Out of 10 crystals of space group Cm that contain selenium, we want one whose band gap comes to 0.299 eV, with a tolerance of 0.070 eV. The band gap is computed with PBEsol in GPAW 26.7.0, one candidate after another. Each candidate comes with a known mean atomic mass, listed below.

```
candidate    mean atomic mass (u)
BeCd4Te3Se2                   100
Mg2Cd2SeS3                     56
Mg3Hg3Se2S4                    80
Cd2Pb3TeSe4                   129
Ti2NiSe2S2                     54
ZnCd4Se5                       91
Be3Cd3SeS5                     50
Cd5HgSe6                      103
Na4Se5S                        52
Hg5SeS4                       121
```

For crystals of space group Cm that contain selenium, earlier results suggest that the mean atomic mass and the band gap move in opposite directions: a higher mean atomic mass mostly means a smaller band gap. The choice of candidate follows this rule. Our first candidate, Cd2Pb3TeSe4, gives a band gap of 0.171 eV. We are below the target. The next crystal, Hg5SeS4, has a lower mean atomic mass (121 u) and gives 0.000 eV. The result for Hg5SeS4 breaks the rule of thumb, a reminder that the mean atomic mass is not the only factor. The search continues. Since the result is too low, the next candidate should have a lower mean atomic mass. We take Cd5HgSe6 (103 u) and get 0.253 eV. This is the crystal we were looking for, so the search stops here.